At which pressure does the band gap of Si2GeO6 (C222) come to 4.57 eV, within 0.02 eV? This was determined from PBEsol calculations in GPAW. Prior to these calculations, the geometries were relaxed using another method, PBE. Apart from 0, 2, 4, 6 and 8 GPa, no settings are accessible to the runs.

The first run, at 8 GPa, gives 4.84 eV.

6 GPa was taken next, giving 4.77 eV. This follows because the first run, made at an extreme setting, was too high, so only settings on one side were left.

A straight line through the last two runs reaches the target at about 0.3 GPa. The nearest available setting is 0 GPa, which gives 4.45 eV.

From a straight line through the two most recent results, the target should be met near 2.3 GPa. The run was made at 2 GPa, the nearest possible setting, giving 4.58 eV.

This falls within the tolerance, so the search is complete after four runs.

For reference, the complete set of runs is given below, in the order in which they were performed.

```
pressure (GPa)  band gap (eV)
8                        4.84
6                        4.77
0                        4.45
2                        4.58
```